## Density of SrMnFeBiO6 (R3) as a function of strain along [0001] under uniaxial stress

This memo describes a search for the strain along [0001] under uniaxial stress at which SrMnFeBiO6 (R3) has a density of 7.04 g/cm³, with a tolerance of 0.01 g/cm³. The calculations use PET-OMat-S in UPET. Calculations are available only at the following settings: -4.5, -3, -1.5 and 0 %.

A first calculation at 0 % yields 6.90 g/cm³. The value so far is too low. Since stretching a crystal usually lowers its density, the next run uses -1.5 %, which gives 6.97 g/cm³. Using a linear estimate from the last two runs, the target lies at about -3.0 %. The nearest available setting, -3 %, gives 7.03 g/cm³. This is within the tolerance of the target, and the search ends.